### The strain along [11-20] under uniaxial stress that gives WSeS (P3m1) a chosen transverse strain

For WSeS (P3m1), the transverse strain depends on strain along [11-20] under uniaxial stress. The aim is a value of 0.274 %, within 0.030 %. The calculations are done with PET-MAD-S 1.6+D3(BJ) in UPET. The settings at which a calculation may be performed are restricted to -1.5, -0.75, +0.75 and +1.5 %.

Start at −0.75 %. The result is 0.141 %. So far the result was too low. It is known that a crystal that is stretched in one direction usually shrinks across it. That pointed to −1.5 % as the next setting. The run gave 0.290 %. The target is met within the tolerance. That ends the search after two runs.